The biaxial strain in the (001) plane is sought at which Ge (diamond) has an in-plane stress of −0.542 GPa within 0.100 GPa. Each run is a PBE calculation in CP2K. Calculations are available only at -1, -0.5, +0.5 and +1 %.

Starting at +1 % gives 1.027 GPa.
The current value is too high. It is known that more stretching needs more tensile stress, so the search moves to −0.5 % and obtains −0.563 GPa.
The result is within the tolerance, so the search stops here, after two runs.
Interpolated between runs, −0.542 GPa corresponds to about −0.480 %.